**Biaxial strain in the (0001) plane required for a target mean nearest-neighbour distance in WO3 (P6/mmm)**

This search looks for the biaxial strain in the (0001) plane that gives WO3 (P6/mmm) a mean nearest-neighbour distance of 1.9047 Å, with a tolerance of 0.0005 Å. All runs use PBEsol in GPAW. Runs are available only at 0, +0.5, +1 and +1.5 %.

At 0 %, the first result is 1.9019 Å. So far the value was too low. The next setting, +1 %, lies on the side indicated by the fact that stretching a crystal usually moves its atoms apart. Its result was 1.9081 Å. By a straight line through the two latest values, the target lies at about +0.45 %. At +0.5 %, the nearest setting, the result is 1.9050 Å. This is within the tolerance. The search ends after three runs.